**Searching point defects in crystals that contain silicon for a chosen maximum gap near the Fermi level**

Among 11 point defects in crystals that contain silicon, we looked for a crystal whose maximum gap near the Fermi level came to 0.446 eV, to within 0.100 eV, running PBE in Quantum ESPRESSO for one candidate at a time. Here is the distance to the site's neighbours for each candidate, as known from earlier calculations.

```
candidate  crystal structure                                                                 defect  mean distance to neighbours (Å)
Ca3SiO5                  R3m                                             Cu-doped, cell of 27 atoms                             2.31
Mg4SiGe                 R-3m                       25% Li, +1.6% biaxial strain in the (0001) plane                             2.79
Si2PbC3                 Imm2                                             Ga-doped, cell of 30 atoms                             2.04
SiGeO4                  Cmmm                                                                 25% Sb                             2.06
Y2SiGeO7                  Cm                                             Cl-doped, cell of 33 atoms                             2.55
ZnSiN2                   R3m   Ga-doped, −1.6% biaxial strain in the (0001) plane, cell of 28 atoms                             1.85
HfSiC2                   R3m  Sb-doped, +2.25% biaxial strain in the (0001) plane, cell of 28 atoms                             2.23
Hf2SiSnO8              I-4m2                                             Ga-doped, cell of 48 atoms                             1.85
Si3N4                 P6_3/m                                             Al-doped, cell of 28 atoms                             1.84
SiGe                      Pm                                                               16.7% Sb                             2.64
Hg6Si2O7                   –                                                        8.33% Zn, sheet                             1.81
```

Earlier work on point defects in crystals that contain silicon had shown that a larger distance to the site's neighbours mostly meant a smaller maximum gap near the Fermi level, so we chose accordingly.

We picked Ga-doped ZnSiN2 to start with, and it came out at 0.923 eV.

To bring the value down, the next pick had a larger distance to the site's neighbours. It was Ga-doped Si2PbC3, whose distance to the site's neighbours was 2.04 Å, and the result was 0.710 eV.

Joining the last two results with a straight line, we put the target at a distance to the site's neighbours of roughly 2.28 Å. We took Cu-doped Ca3SiO5, the closest one left at 2.31 Å, and got 2.147 eV.

The result for Cu-doped Ca3SiO5 moved away from the target, against the rule of thumb, so distance to the site's neighbours was not all that mattered. We went on with the search. With the result above the target, we chose Mg4SiGe with 25% Li, which had a larger distance to the site's neighbours at 2.79 Å, and got 0.205 eV.

A straight line through the last two results put the target at a distance to the site's neighbours of about 2.73 Å. Of the crystals left, SiGe with 16.7% Sb came nearest, with 2.64 Å, and it gave 0.433 eV.

That matched the target of 0.446 eV, and the search ended after five runs.